Among 10 crystals that contain aluminium, one with an effective hole mass of 0.156 mₑ, within 0.007 mₑ, is sought. Each candidate gets its own r2SCAN calculation in GPAW 26.7.0. Before these runs, all structures were relaxed using PBE.

Band gap of each candidate, from earlier calculations:

| candidate | structure | band gap (eV) |
|---|---|---|
| Al3Ga2As3P2 | Imm2 | 1.69 |
| Al4Ga2SbAs4P | C222 | 1.43 |
| Al2SeS | Pmn2_1 | 2.06 |
| Al3Ga2InP6 | P31m | 1.88 |
| AlGaSbP | Pmm2 | 0.53 |
| AlGaSbP | R3m | 0.70 |
| Al2GaIn3As4P2 | C2 | 1.01 |
| AlGa4P5 | I-4 | 1.97 |
| Al4GaP5 | I-4 | 1.97 |
| AlInP2 | P-4m2 | 1.95 |

In crystals that contain aluminium, band gap is a useful guide, since earlier results mostly pair a larger band gap with a larger effective hole mass. Starting with AlInP2: 0.271 mₑ. Since the value is too high, Al3Ga2InP6 is tried next for its smaller band gap of 1.88 eV. It gives 0.329 mₑ. Contrary to the rule of thumb, Al3Ga2InP6 moved away from the target, so the band gap is not all that matters. The search continues. Since the value is too high, Al4Ga2SbAs4P is tried next for its smaller band gap of 1.43 eV. It gives 0.237 mₑ. A straight line through the last two results puts the target at a band gap of about 1.03 eV. Of those left, Al2GaIn3As4P2 comes nearest (1.01 eV) and gives 0.160 mₑ. This is the crystal sought, and the search ends.